### Biaxial strain in the plane normal to [001] as a control on the volume per atom of K2S (antifluorite)

Which biaxial strain in the plane normal to [001] gives K2S (antifluorite) a volume per atom of 33.59 Å³, within 0.09 Å³? We answer this with PBEsol calculations in the unnamed code. We treat the settings as a discrete list: -3, -2.5, 0, +1.5 and +2 %. A run at any value outside this list is not possible.

Our first setting is 0 %. It gives 32.90 Å³. So far the result is too low. We know that stretching a crystal usually gives it more volume. This points us to +1.5 %, and the run there gives 33.57 Å³. The result matches 33.59 Å³ within the tolerance, which ends the search.